# TiTaSi4 (F222): biaxial strain in the (010) plane required for a specified mean nearest-neighbour distance

The task is to find the biaxial strain in the (010) plane at which the mean nearest-neighbour distance of TiTaSi4 (F222) reaches 2.494 Å, within 0.005 Å. Each run is a PBEsol calculation in CP2K. The set of permitted settings is limited to -2, -1, 0, +1 and +2 %.

The first run, at 0 %, gives 2.541 Å. It is known that stretching a crystal usually moves its atoms apart. As the value so far is too high, -2 % is the appropriate next setting. It yields 2.494 Å. The result matches the target 2.494 Å within the tolerance, so no further runs are needed.